Pressure required for a given density in Hf2GeSnO8 (Immm)

The pressure at which Hf2GeSnO8 (Immm) attains a density of 7.95 g/cm³, within 0.02 g/cm³, is sought through calculations with PBE in CP2K. The runs are restricted to 0, 2.5, 5, 7.5 and 10 GPa.

Initially, at 0 GPa, the value is 7.85 g/cm³. It is known that pressure raises the density. As the value obtained so far is too low, 2.5 GPa is chosen next and yields 7.95 g/cm³. The target of 7.95 g/cm³ is thus met within the tolerance.